Selecting from crystals that contain zinc by band gap

Sought is the one among 11 crystals that contain zinc whose band gap equals 0.49 eV within 0.08 eV. Each candidate is calculated in turn with LDA using FLEUR MaX-R8.1. The crystal structures were relaxed with r2SCAN before these calculations.

The mean atomic mass, already known, is listed for each candidate below.

\begin{tabular}{lrr}
\hline
candidate & structure & mean atomic mass (u) \\
\hline
Zn3Al & Cu3Au type & 55.78 \\
ZnO2 & Pa-3 & 32.46 \\
ZnGaCuSe3 & Cm & 72.59 \\
La2ZnNiO6 & R-3 & 49.79 \\
LiZnSb & half-Heusler & 64.69 \\
Mg4ZnHgO6 & P-3m1 & 38.27 \\
ZnCdGe2O6 & R3 & 41.90 \\
ZnCuTe2 & P3m1 & 96.03 \\
ZnSe & zinc blende & 72.18 \\
ZnS & wurtzite & 48.72 \\
ZnPbSeS & P4/mmm & 95.90 \\
\hline
\end{tabular}

Among crystals that contain zinc, a higher mean atomic mass has mostly gone with a smaller band gap in earlier results, and the search uses this as a guide.

The search begins with ZnCdGe2O6, which gives 1.92 eV.

Too high. Moving to a higher mean atomic mass, the next choice is ZnGaCuSe3 (72.59 u), which yields 0.00 eV.

Next is LiZnSb, with a mean atomic mass of 64.69 u, closest among the remaining candidates to the estimate of 64.76 u from a straight line through the last two results. It gives 0.52 eV.

This is the crystal that was looked for, and the search ends here.